Which biaxial strain in the (111) plane brings the band gap of AlF3 (ReO3 type) to 7.55 eV, give or take 0.02 eV? Runs with PBE in Elk settle it. These calculations start from structures that had already been relaxed with PBEsol. The available runs cover -0.75, 0, +0.75 and +1.5 % and nothing in between.

We start at 0 % and obtain 7.66 eV.

To see which way the value moves after a first result that is too high, we add a run at +0.75 % and obtain 7.58 eV.

The direction was right, but the step was too short. A run at +1.5 %, further along, yields 7.50 eV.

The result for +0.75 % and the result for +1.5 % lie on either side of 7.55 eV, and these two settings are neighbours, so nothing in between is available. Neither value is within the tolerance. The closest is 7.58 eV, obtained with +0.75 %, and a straight line between the two results reaches the target at about +1.03 %.

Here are all the runs from this search, in the order they were carried out.

| strain (%) | band gap (eV) |
|---|---|
| 0 | 7.66 |
| 0.75 | 7.58 |
| 1.5 | 7.50 |